At which biaxial strain in the (0001) plane does the volume per atom of TaNi6W (P-6m2) reach 12.02 Å³, within 0.02 Å³? This is determined by calculations with PET-OMat-S in UPET. Only the settings -2.4, -1.6, -0.8 and 0 % are available for calculation.

Starting at 0 %, a value of 12.07 Å³ is found. The value so far is too high. Since stretching a crystal usually gives it more volume, the next setting was taken on the side this indicates: −1.6 %, which gave 11.82 Å³. The target lies between the results at −1.6 % and 0 %, so −0.8 % is taken next. It gives 11.95 Å³. No setting meets the tolerance. The target of 12.02 Å³ lies between the results for −0.8 % and 0 %, which are neighbouring settings, but neither result is close enough. The closest is 0 %, with 12.07 Å³. A straight line between the two results reaches the target at about −0.33 %.

The table below lists each run described above, in the sequence in which it was made.

```
strain (%)  volume per atom (Å³)
0                          12.07
−1.6                       11.82
−0.8                       11.95
```